Using VASP 6.6.1 with PBEsol, I searched for the strain along [110] under uniaxial stress at which the density of Sc4InN5 (I4/mmm) comes to 5.195 g/cm³, within 0.006 g/cm³. The settings we could run are 0, +1, +2 and +3 %. Nothing in between was computed.

First run at +2 %: 5.213 g/cm³. The value so far is too high. Since stretching a crystal usually lowers its density, the next run goes to +3 %, which gives 5.184 g/cm³. The target of 5.195 g/cm³ lies between the results for +2 % and +3 %, which are neighbouring settings, but neither result is within the tolerance. The closest is +3 %, with 5.184 g/cm³. A straight line between the two results reaches the target at about +2.6 %.